The aim here is to find the biaxial strain in the (11-20) plane that gives NbVCN (P3m1) a mean nearest-neighbour distance of 2.124 Å, within 0.002 Å. All runs use PBE, in VASP 6.6.1. The calculations cover only the settings -1.5, 0, +1.5 and +3 %.

Starting at +3 %, the value is 2.136 Å. The result so far is too high. Since stretching a crystal usually moves its atoms apart, the next setting is 0 %. It gives 2.123 Å.

With this, the target is reached. Two runs were needed in total. Interpolating between the runs gives about +0.23 % for exactly 2.124 Å.